The following runs, performed with PET-OMat-S in UPET, seek the strain along [100] under uniaxial stress that brings the transverse strain of Zn6Ni5Au (Pmmm) to 0.432 %, with a tolerance of 0.040 %. Calculations are available only at the following settings: -1, -0.5, +0.5 and +1 %.

The search begins at +1 %, where the result is -0.410 %. So far the result is too low. It is known that a crystal that is stretched in one direction usually shrinks across it. The search therefore moves to +0.5 %, which yields -0.209 %. Linear estimation from the two latest results suggests a setting of about -1.09 %. The nearest one available, -1 %, returns 0.429 %. The deviation from the target is within the tolerance, and the search stops here.